Our question is which of 15 crystals of three elements has a minimum direct gap equal to 0.831 eV, within a tolerance of 0.100 eV. We answer it by calculating one candidate at a time, with LDA in SIESTA 5.4.2.

The table below lists the formation energy of each candidate, as known from earlier calculations.

| candidate | structure | formation energy (eV/atom) |
|---|---|---|
| Si2Ge3Sn | I-4m2 | 0.055 |
| MgPbS2 | Pmmn | −1.115 |
| SrZrO3 | P4/mbm | −3.802 |
| GaAlSb2 | R3m | −0.149 |
| Al2CS | I-42d | −0.669 |
| YIn5N6 | P-3m1 | −0.551 |
| RbMgF3 | cubic perovskite | −3.768 |
| SrSnO3 | Imma | −2.625 |
| Al2TeSe | P-6m2 | −0.498 |
| ZrSeS2 | Pm | −1.358 |
| Zn5HgTe6 | Pm | −0.184 |
| YGaN2 | Cm | −1.372 |
| LiAgCl2 | R-3m | −1.317 |
| LiYO2 | P6_3/mmc | −3.219 |
| TiNiGe | half-Heusler | −0.750 |

Among crystals of three elements, a higher formation energy has mostly gone together with a smaller minimum direct gap in earlier results. This helps us decide which candidate to try next.

A first calculation is made for TiNiGe. The result is 1.415 eV. We are above the target, so we look for a higher formation energy. The choice falls on Al2TeSe, with −0.498 eV/atom, which gives 1.082 eV. If we draw a straight line through the last two results, we expect the target near a formation energy of −0.308 eV/atom. The closest remaining crystal is Zn5HgTe6 (−0.184 eV/atom), which yields 0.778 eV. Since the value lies within the tolerance, this is the crystal we set out to find. In total the search required three runs.